Finding the pressure that gives Na2Se (antifluorite) a target mean nearest-neighbour distance

The task is to find the pressure that gives Na2Se (antifluorite) a mean nearest-neighbour distance of 2.87 Å, to within 0.01 Å. The runs use PBEsol in ABINIT 10.8.3. Calculations are available only at the following settings: 0, 0.5, 1 and 2 GPa.

At 0 GPa, the result is 2.94 Å. So far the result is too high. It is known that pressure usually brings the atoms closer together. The search therefore continues with 0.5 GPa and obtains 2.92 Å. The linear estimate from the last two runs is about 1.75 GPa. We take 2 GPa, the nearest setting available, and obtain 2.87 Å. The result is close enough to the target of 2.87 Å, and the search stops here.

Each run mentioned so far appears in the table below, listed in the order of calculation.

```
pressure (GPa)  mean nearest-neighbour distance (Å)
0                                              2.94
0.5                                            2.92
2                                              2.87
```